The aim was a mean nearest-neighbour distance of 2.460 Å for Al3Ga3Sb2As3P (Cm), to within 0.001 Å, by adjusting the strain along [100] under uniaxial stress. The calculations used r2SCAN in VASP 6.6.1. Please keep in mind that only -3, -1.5, 0, +1.5 and +3 % can be computed. Intermediate settings are not accessible.

At 0 %, the calculation gives 2.453 Å.

At this point the result is too low. It is known that stretching a crystal usually moves its atoms apart, so the search moves to +3 %. This gives 2.464 Å.

Drawing a straight line through the two most recent points puts the target near +1.9 %, so the next run is at +1.5 %, the closest setting available, and it yields 2.459 Å.

This lies within the tolerance, so the search ends here.